Tuning the uniaxial stress of TaNbP2 (Pmm2) by strain along [100] under uniaxial stress

Task: find the strain along [100] under uniaxial stress at which TaNbP2 (Pmm2) has a uniaxial stress of -1.52 GPa (tolerance 0.20 GPa). Method: PBEsol, in CP2K. Runs can be made only at -1, -0.5, +0.5 and +1 %.

First run, at -0.5 %: -1.10 GPa.

The value so far is too high. Since more stretching needs more tensile stress, the next setting is -1 %, on the side this indicates. It gives -2.24 GPa.

No setting meets the target. The neighbouring settings -1 % and -0.5 % give results on either side of -1.52 GPa, but neither lies within the tolerance. The closer is -0.5 %, with -1.10 GPa. Linear interpolation between the two results reaches the target at about -0.68 %.